In this protocol the biaxial strain in the (0001) plane is varied until the effective hole mass of Mo2Se3S (P3m1), calculated with r2SCAN+D3(BJ) in VASP, matches 0.812 mₑ within 0.009 mₑ. Runs are available at -1, 0, +1 and +2 % and at no other setting.

Starting at 0 %, we obtain 0.874 mₑ. The result lies above the target. One run alone does not reveal the direction in which to move, so we try +1 % next and obtain 0.815 mₑ. The result therefore agrees with the target of 0.812 mₑ within the tolerance, and no further runs are needed.